We looked for the biaxial strain in the (100) plane at which the strain normal to the plane of FeCo2Ni4Au (Pmm2) comes to 2.1 %, allowing a tolerance of 0.3 %. Each run used EAM in LAMMPS. Calculations are available only at the following settings: -2, -1, +1 and +2 %.

Starting from -2 %, the first result is 2.7 %. The value so far is too high. Since a crystal that is stretched in a plane usually gets thinner across it, the next setting to try is -1 %, which gives 1.3 %. Here the available settings are simply too coarse. The target of 2.1 % falls between neighbouring settings -2 % and -1 %, and neither result is within the tolerance. Interpolating in a straight line gives about -1.6 %. The closest actual result is 2.7 %, for -2 %.